Using HSE06@PBE in GPAW 26.7.0, I search for the biaxial strain in the (0001) plane that gives AlGaSbAs (R3m) a band gap of 0.729 eV, with a tolerance of 0.009 eV. For the structures, I used the result of a relaxation with PBE done before these runs. Runs are possible at -0.8, 0, +0.8 and +1.6 %, and at no settings outside this list.

Starting at 0 %, I get 0.857 eV.
Since the result is too high and one point does not show the direction, I add a run at +0.8 %. It yields 0.800 eV.
Drawing a straight line through the last two points, I expect the target at about +1.80 %. The run at +1.6 %, the nearest setting, gives 0.733 eV.
The search is complete after three runs, as the result falls within the tolerance.